Among 10 crystals that contain platinum, a crystal with a shear modulus within 2 GPa of 58 GPa is sought. Each candidate is calculated in turn with MACE-MPA-0, using MACE 0.3.16.

For each candidate, the volume per atom from earlier calculations is given in the table.

```
candidate       structure  volume per atom (Å³)
ZrPt7Si8               Pm                 15.75
MnFeCoPt             P4mm                 13.25
PdPt3Bi7Sb             R3                 26.18
Ti4Pt4Si3Ge         P-43m                 17.35
Pt2Si        antifluorite                 15.61
MnFe3Ni5Pt3          Pmmm                 12.77
CoCuPt2              Pmmm                 13.70
Pt2SiGe              P4mm                 15.30
PdPtSi2            P2_1/m                 14.98
Mg2AgPt            P4/mmm                 17.20
```

The choice is guided by earlier results for crystals that contain platinum, in which a larger volume per atom mostly coincides with a lower shear modulus. The first candidate is PdPtSi2, with a shear modulus of 66 GPa. The result exceeds the target. The next candidate therefore has a larger volume per atom: Mg2AgPt (17.20 Å³), which gives 33 GPa. From a straight line through the two latest results, the target corresponds to a volume per atom of roughly 15.52 Å³. Among the remaining crystals, Pt2Si (15.61 Å³) is closest. Its result is 48 GPa. A straight line through the last two results puts the target at a volume per atom of about 14.55 Å³. Of the remaining candidates, Pt2SiGe comes nearest (15.30 Å³) and gives 59 GPa. This crystal meets the target of 58 GPa within the tolerance, and the search stops.